Matching a desired band gap across crystals of three elements

To find which of 16 crystals of three elements reaches a band gap of 3.205 eV within 0.200 eV, the candidates are calculated one after another with VASP at the r2SCAN0 level.

The table below lists the volume per atom of each candidate, taken from earlier calculations.

```json
[
  {"candidate": "ScRhTe (half-Heusler)", "volume per atom (Å³)": 20.3},
  {"candidate": "BaZrO3 (cubic perovskite)", "volume per atom (Å³)": 14.7},
  {"candidate": "Mg4SiGe (P4/mmm)", "volume per atom (Å³)": 21.1},
  {"candidate": "GaInN2 (R-3m)", "volume per atom (Å³)": 10.8},
  {"candidate": "SrSiO3 (cubic perovskite)", "volume per atom (Å³)": 9.6},
  {"candidate": "ScRhSe (half-Heusler)", "volume per atom (Å³)": 18.1},
  {"candidate": "GaAgSe2 (P-4m2)", "volume per atom (Å³)": 24.5},
  {"candidate": "Sc3AlN4 (P-43m)", "volume per atom (Å³)": 13.3},
  {"candidate": "KScS2 (R-3m)", "volume per atom (Å³)": 22.9},
  {"candidate": "CsNa2As (Heusler)", "volume per atom (Å³)": 28.1},
  {"candidate": "AlCuTe2 (I-42d)", "volume per atom (Å³)": 27.2},
  {"candidate": "GaAgTe2 (P-4m2)", "volume per atom (Å³)": 30.3},
  {"candidate": "AgGaS2 (P-4m2)", "volume per atom (Å³)": 21.3},
  {"candidate": "Hg2SeS (P-4m2)", "volume per atom (Å³)": 27.2},
  {"candidate": "BaSnO3 (cubic perovskite)", "volume per atom (Å³)": 13.8},
  {"candidate": "CuBSe2 (I-42d)", "volume per atom (Å³)": 16.8}
]
```

Among crystals of three elements, earlier results indicate that a larger volume per atom mostly goes together with a smaller band gap, which served as a guide in selecting the next candidate. Calculated first, BaZrO3 has a band gap of 5.868 eV. As the result exceeds the target, the search turns to a crystal with a larger volume per atom, namely GaAgSe2 (24.5 Å³), and obtains 1.925 eV. A straight line through the last two points indicates a volume per atom of about 21.3 Å³, and AgGaS2, whose volume per atom of 21.3 Å³ is the nearest among the rest, returns 2.863 eV. On a linear estimate from the two latest results, the target corresponds to a volume per atom of roughly 20.1 Å³, so ScRhTe (20.3 Å³), the closest of those left, is calculated next and yields 1.861 eV. With ScRhTe the search moves away from the target, which indicates that the volume per atom alone does not decide the outcome. Since the target is undershot, the next candidate is CuBSe2, whose volume per atom is smaller at 16.8 Å³, and it returns 3.225 eV. As this result meets the target within the tolerance, this crystal is the one being looked for, and the search was complete after five runs.